Task: find the pressure at which the lattice parameter b of GePbO2 (Cm) reaches 4.844 Å, within 0.003 Å. We answer this with rev-vdW-DF2 calculations in VASP 6.6.1. You can run the calculation at 0, 0.5, 1 and 2 GPa, but at no other setting.

At 0 GPa, the first run gives 4.860 Å. The current value is too high. Because pressure usually shortens the lattice parameters, the next setting is 0.5 GPa. This run gives 4.843 Å. The result is within the tolerance. The search is done.